The task in this entry is to find the biaxial strain in the (001) plane at which the density of states near the Fermi level of Mn2CoNi (P2/m) comes to 1.546 states/eV per atom, with a tolerance of 0.010 states/eV per atom. I use PBEsol in FLEUR. The available settings are limited to -2.4, -1.2, 0, +1.2 and +2.4 %. No other settings can be run.

I start at -2.4 % and obtain 1.494 states/eV per atom.
The first run used a setting at one end of the available range, and its result was too low. Only the settings on one side of it are left, so I run -1.2 % next. It gives 1.543 states/eV per atom.
This is within the tolerance, so I stop here.